**Tuning the density of InSb (wurtzite) by biaxial strain in the (0001) plane**

We search for the biaxial strain in the (0001) plane that brings the density of InSb (wurtzite) to 6.007 g/cm³ ± 0.006 g/cm³, using PET-OMAD-S+D3(BJ) in UPET 0.3.1. The accessible settings are limited to -1.5, -1, -0.5 and 0 %.

The first run, at 0 %, gives 5.892 g/cm³.
The value so far is too low. Since stretching a crystal usually lowers its density, the next run uses -1 %, which gives 5.969 g/cm³.
By a linear estimate, the target lies at about -1.49 %. The next run uses -1.5 %, the nearest available, and gives 6.010 g/cm³.
That matches the target of 6.007 g/cm³ within the tolerance, and the search stops here.